This section seeks the biaxial strain in the (001) plane for which Li2O (antifluorite) attains a minimum direct gap of 5.37 eV, allowing a deviation of 0.02 eV. The minimum direct gap is calculated with PBEsol using ABINIT. Runs were possible at -3, -2, -1 and 0 % only, and the discussion below is confined to these settings.

Beginning at -3 %, the first run returns 5.76 eV. The value obtained at the extreme setting used first is too high. This leaves only the settings on one side to be examined, beginning with -2 %, for which the calculation gives 5.63 eV.

A linear estimate based on the last two runs places the target near 0.0 %. The closest setting that can be used is 0 %, and there the result is 5.38 eV. This lies within the tolerance, and the search therefore ends after three runs.